# Solution: choosing among crystals that contain iridium by maximum instantaneous d-shell moment

The task is to find, among 9 crystals that contain iridium, a crystal whose maximum instantaneous d-shell moment is 1.64 μB to within 0.02 μB. The maximum instantaneous d-shell moment is computed with PBEsol+DMFT in w2dynamics, one crystal after another. The crystal structures had been relaxed with r2SCAN before these calculations. The DMFT results are for the paramagnetic state at 600 K.

Before starting, it helps to collect what earlier calculations tell us about the maximum lasting d-shell moment of each candidate:

| candidate | structure | max. lasting moment of a d shell (μB) |
|---|---|---|
| V2Ir3Ru3 | R-3m | 0.13 |
| Ir3Ru3W2 | P-6m2 | 0.06 |
| MnCoIrGe | F-43m | 3.60 |
| TiIrWMo | F-43m | 0.09 |
| Ni3IrSi8 | Pm-3m | 0.02 |
| Co3Ni3Ir | R3m | 0.97 |
| TiIrSi | P-62m | 0.14 |
| IrRu | WC type | 0.11 |
| Co3IrSi4 | R3 | 0.08 |

Earlier results for crystals that contain iridium show that those with a larger maximum lasting d-shell moment mostly have a larger maximum instantaneous d-shell moment. We use this to decide which candidate to try next.

The first candidate is MnCoIrGe, and its maximum instantaneous d-shell moment comes out as 3.75 μB. The value exceeds the target. Next is TiIrSi, with a smaller maximum lasting d-shell moment, namely 0.14 μB. The calculation gives 1.59 μB. With the value too low, the next choice is Co3Ni3Ir, which has a larger maximum lasting d-shell moment of 0.97 μB and gives 1.69 μB. The search ends here without a match. From the results so far and the rule we used to guide the search, the crystal we want should have a maximum lasting d-shell moment between 0.14 μB and 0.97 μB, but none of the untried candidates falls in that range. The closest result was that of TiIrSi, at 1.59 μB.